The target is a band gap of 1.425 eV ± 0.006 eV for AlGa4SbAs4 (Imm2). The strain along [001] under uniaxial stress is varied, and each setting is evaluated with PBE0 in VASP. The crystal structures used here had previously been relaxed with PBE. The runs are restricted to the settings -3.6, -2.4, -1.2 and 0 %.

At -3.6 %, the first calculation yielded 1.304 eV. The first run was made at the extreme end of the available settings, and its result was too low. Only settings on one side therefore remain, and -1.2 % was taken next. It gave 1.389 eV.

A linear estimate from the last two results places the target near -0.2 %. The closest available setting is 0 %, which gave 1.421 eV. This lies within the tolerance, and the search was completed.